### Screening crystals of two elements by elastic constant C12

Using LDA in CP2K 2026.2, we work through 12 crystals of two elements, one at a time, in search of an elastic constant C12 of 143.8 GPa within 4.0 GPa. Earlier calculations give the mean nearest-neighbour distance of each candidate, as the following table lists.

| candidate | structure | mean nearest-neighbour distance (Å) |
|---|---|---|
| GaP | wurtzite | 2.34 |
| YSe | rock salt | 2.82 |
| LaP | rock salt | 2.98 |
| YIn3 | Cu3Au type | 3.19 |
| BSb | P-6m2 | 2.12 |
| AlP | zinc blende | 2.35 |
| ScN | zinc blende | 2.08 |
| SiGe | R-3m | 2.35 |
| ZnI2 | P4_2/nmc | 2.60 |
| Na2Te | antifluorite | 3.10 |
| NiSe | zinc blende | 2.25 |
| LaBi | rock salt | 3.26 |

Earlier results establish a rule that holds for crystals of two elements: as the mean nearest-neighbour distance rises, the elastic constant C12 mostly falls. This rule steers the search.

The first candidate is Na2Te, and its elastic constant C12 comes out as 13.5 GPa. Since the result is too low, the next candidate has a smaller mean nearest-neighbour distance. We choose ScN (2.08 Å) and obtain 143.7 GPa. The value lies within the tolerance, so this is the crystal in question and no further candidates need checking.